Goal: find the pressure at which the mean nearest-neighbour distance of ZrHf (Cmmm) is 3.085 Å, give or take 0.002 Å. The calculations are done with PBE in CP2K. Only a fixed set of settings is available for runs, namely 0, 1.5, 3 and 4.5 GPa.

We start at 4.5 GPa and get 3.056 Å. Running 3 GPa next gives 3.070 Å. The choice of side comes from the fact that pressure usually brings the atoms closer together, and the value before it was too low. Drawing a straight line through the last two results puts the target near 1.4 GPa. We run the closest setting, 1.5 GPa, and get 3.085 Å. This is close enough to the target of 3.085 Å, which ends the search after three runs.